Search over pressure for TiTa2Co9 (P4/mmm). Goal: mean nearest-neighbour distance 2.5602 Å ± 0.0020 Å. Each run uses LAK in VASP 6.6.1. Runs are available only at 0, 2.5, 5, 7.5 and 10 GPa.

At 7.5 GPa the result is 2.5324 Å. The result so far is too low, and pressure usually brings the atoms closer together. This points to 2.5 GPa, which gives 2.5498 Å. A straight line through the last two runs reaches the target at about −0.5 GPa. The nearest available setting, 0 GPa, gives 2.5592 Å. The result lies within tolerance. Total: three runs.